**Dependence of the density of Ga3Sb2As (P3m1) on the biaxial strain in the (0001) plane**

To find the biaxial strain in the (0001) plane for which the density of Ga3Sb2As (P3m1) is 5.594 g/cm³ (within 0.010 g/cm³), I ran a series of PBEsol calculations in GPAW. Only -1.5, -0.75, 0, +0.75 and +1.5 % can be used as settings.

The first run, at +0.75 %, gives 5.406 g/cm³. The value so far is too low. Since stretching a crystal usually lowers its density, I moved to 0 %, which gave 5.466 g/cm³. Drawing a straight line through the two most recent results puts the target at roughly -1.60 %. The nearest setting I can use is -1.5 %. It gives 5.590 g/cm³. This falls within the tolerance, which ends the search after three runs.